The question is which of 11 crystals of four elements has a minimum direct gap equal to 4.272 eV to within 0.090 eV. Candidates are calculated one after another with PBEsol, using GPAW 26.7.0. The mean atomic mass of each candidate is already known and is listed below.

```
candidate,mean atomic mass (u)
Sr2VInO6 (Fm-3m),43.70
Ba2TiSnO6 (P4mm),53.72
Ca6Bi3Br2Cl (P31m),88.56
Ge2SeSO6 (Pm),35.23
ZrTi2SnO8 (Pmm2),36.14
MgZn2CdS4 (Cm),49.46
Si2GeSnSe8 (P2),73.27
CaZnSi2O6 (C2/c),25.76
ZnHgPbTe3 (Imm2),142.66
Ba2ScNbO6 (P4/mmm),50.85
YAl2InN4 (Pmmm),39.21
```

Selection rule, valid for crystals of four elements: a higher mean atomic mass mostly indicates a smaller minimum direct gap, according to earlier results.

Candidate 1: Ca6Bi3Br2Cl. Calculated minimum direct gap: 1.061 eV. Below target. Selecting a lower mean atomic mass: CaZnSi2O6, mean atomic mass 25.76 u, result 4.233 eV. The search is complete: the crystal sought has been identified after two runs.